**Which thickness of a film with (110) faces gives InAs (zinc blende) the wanted mean nearest-neighbour distance**

Calculations with MACE-MPA-0 in MACE serve to determine the thickness of a film with (110) faces at which InAs (zinc blende) reaches a mean nearest-neighbour distance of 2.6157 Å, within 0.0020 Å. Calculations can be carried out only at the following settings: 4.4, 6.6, 8.8 and 10.9 Å.

The search starts at 10.9 Å, which gives 2.6535 Å. With the first run at the end of the available range and its result too high, all remaining candidates lie on one side. 6.6 Å is tried next and gives 2.6454 Å. A run further on, at 4.4 Å, follows because the last step went the right way but stopped short. It gives 2.6166 Å. This is within the tolerance of the target, and the search ends.